**Setting the density of LaTiFe4Si4 (C2/m) through adjustment of the strain along [010] under uniaxial stress**

This section determines, by PET-OMat-S calculations in UPET 0.3.1, the strain along [010] under uniaxial stress that brings the density of LaTiFe4Si4 (C2/m) to 5.921 g/cm³ with a tolerance of 0.004 g/cm³. Calculations can be run only at the following settings: -1.5, 0, +1.5 and +3 %.

At 0 %, the starting point, the result is 5.952 g/cm³. It is known that stretching a crystal usually lowers its density. With the present value too high, the search therefore moves to +3 %, which returns 5.893 g/cm³. On a linear estimate from the two most recent runs, the target lies near +1.6 %. A run at +1.5 %, the nearest available setting, gives 5.923 g/cm³. This is within tolerance of the target, so the search ends here.